The question here is at which share of Bi replaced by Sc the lattice parameter a of Bi2SeO2 (I4/mmm) reaches 5.4734 Å, within 0.0100 Å. Calculations with PBEsol in GPAW are used to answer it. The available settings are limited to 0, 25, 50 and 75 %, and no runs are possible between or beyond them.

We start at 50 %, which gives 5.2820 Å. That is below the target, but one point does not tell which way to go. A run at 0 % gives 5.4710 Å. With this result inside the tolerance, the search for 5.4734 Å is complete after two runs.